### Which of the crystals that contain silicon has the wanted transverse speed of sound

Which of 9 crystals that contain silicon has a transverse speed of sound of 7.6 km/s, within 0.2 km/s? The transverse speed of sound is calculated for one candidate at a time with Tersoff in LAMMPS. The following table shows each candidate with its known mean atomic mass.

\begin{tabular}{lrr}
\hline
candidate & structure & mean atomic mass (u) \\
\hline
Si7Ge3 & Imm2 & 41.4 \\
Si3C & Imm2 & 24.1 \\
Si5Ge7 & Cm & 54.1 \\
SiC & P3m1 & 20.0 \\
Si3Ge5 & Amm2 & 55.9 \\
SiGe & Pm & 50.4 \\
Si13Ge & Cm & 31.3 \\
Si7C & P-43m & 26.1 \\
SiC & zinc blende & 20.0 \\
\hline
\end{tabular}

Among crystals that contain silicon, a higher mean atomic mass mostly goes with a lower transverse speed of sound, as earlier results show. We use this to choose among the candidates.

Starting with Si7Ge3, we obtain 4.1 km/s.

Too low. Following the rule of thumb, we pick SiC (P3m1), with a lower mean atomic mass of 20.0 u. The result is 7.5 km/s.

This crystal meets the target of 7.6 km/s within the tolerance. The search ends here, after two runs.